Task: find the biaxial strain in the (0001) plane at which the mean nearest-neighbour distance of ZrHfAl4C5 (R3m) reaches 2.1053 Å, within 0.0020 Å. Calculations with PBE in VASP. Runs are available only at -1.6, -0.8, 0, +0.8 and +1.6 %.

Start at 0 %. Result: 2.0919 Å.

+0.8 % was chosen next because stretching a crystal usually moves its atoms apart and the value so far is too low. It gives 2.0991 Å.

Estimate by straight line: +1.49 %. Next run at +1.6 %: 2.1063 Å.

The result is close enough to 2.1053 Å. Search ends.